**A computational search of crystals of space group I-42d for a specified transverse speed of sound**

The transverse speed of sound is to be calculated, candidate by candidate, for 11 crystals of space group I-42d until one matches 2.9 km/s within 0.1 km/s. All runs use PBEsol in the unnamed plane-wave code. Previous calculations provide the following values of mean nearest-neighbour distance for the candidates:

| candidate | mean nearest-neighbour distance (Å) |
|---|---|
| Zn2TeSe | 2.4946 |
| TlAgSe2 | 2.6187 |
| NaGaS2 | 2.3999 |
| CdSiAs2 | 2.4304 |
| NaInS2 | 2.5382 |
| NaAlS2 | 2.3857 |
| In2BiAs | 2.7143 |
| AlGaBi2 | 2.7429 |
| MgCdTe2 | 2.7922 |
| In2AsP | 2.5709 |
| Hf2GeN4 | 1.9203 |

Guided by earlier results for crystals of space group I-42d, in which the transverse speed of sound is mostly lower where the mean nearest-neighbour distance is larger, the search proceeds accordingly. First, Zn2TeSe is calculated, yielding 2.2 km/s. To raise the result, the search moves to a smaller mean nearest-neighbour distance with Hf2GeN4 (1.9203 Å), which gives 2.9 km/s. The search concludes with this crystal, which matches the target.